Searching crystals that contain silicon for a target minimum direct gap

Which of 11 crystals that contain silicon has a minimum direct gap of 6.9 eV, to within 0.2 eV? The minimum direct gap is calculated for one candidate at a time, with r2SCAN0 in VASP. Structural relaxation was done beforehand, with PBE. Each candidate is listed below together with its mean atomic mass, which is known in advance.

| candidate | mean atomic mass (u) |
|---|---|
| Si3SnO8 (Fmm2) | 28 |
| SiPbC2 (P-4m2) | 65 |
| Si7Ge3 (R3m) | 41 |
| SiGe6O8 (P6_3mc) | 39 |
| HfSi2N4 (I-42d) | 42 |
| SiO2 (rutile) | 20 |
| Si2PbN4 (I-42d) | 46 |
| GeSiC2 (P-4m2) | 31 |
| TiSi2O6 (C222) | 22 |
| HfSi2GeO8 (I-4m2) | 36 |
| SiSn6O8 (P6_3mc) | 58 |

Earlier results for crystals that contain silicon show that those with a higher mean atomic mass mostly have a smaller minimum direct gap, and we use this to guide the choice.

For Si7Ge3, the first candidate, the calculated minimum direct gap is 2.4 eV. Too low. A lower mean atomic mass should help, so SiO2 is next, with a mean atomic mass of 20 u. It gives 8.3 eV. Since the value is too high, we try Si3SnO8, whose mean atomic mass is higher at 28 u. The result is 6.4 eV. A straight line through the last two results puts the target at a mean atomic mass of about 26 u. Of the remaining candidates, TiSi2O6 comes nearest (22 u), and it gives 7.0 eV. The target of 6.9 eV is met within the tolerance, so this is the crystal we wanted.